Out of 11 crystals of the NiAs type, which has a Fermi velocity of 2.354 ×10⁵ m/s, within 0.200 ×10⁵ m/s? I computed candidates one after another with LDA (VWN) in FLEUR MaX-R8.1. Geometries come from an earlier relaxation with PBE. The table gives the mean atomic mass, known beforehand for all candidates.

| candidate | mean atomic mass (u) |
|---|---|
| FeS | 43.95 |
| GaAs | 72.32 |
| VP | 40.96 |
| PdSb | 114.09 |
| NiSb | 90.23 |
| MoN | 54.98 |
| IrSn | 155.47 |
| WN | 98.92 |
| ZrN | 52.62 |
| PtSb | 158.42 |
| CrTe | 89.80 |

Going by past results for crystals of the NiAs type, those with a higher mean atomic mass mostly show a higher Fermi velocity, and the candidate is chosen accordingly. I started with GaAs. Its Fermi velocity comes out as 8.043 ×10⁵ m/s. Above the target. A lower mean atomic mass is tried with VP (40.96 u), which gives 2.351 ×10⁵ m/s. This crystal fits, so the search stops.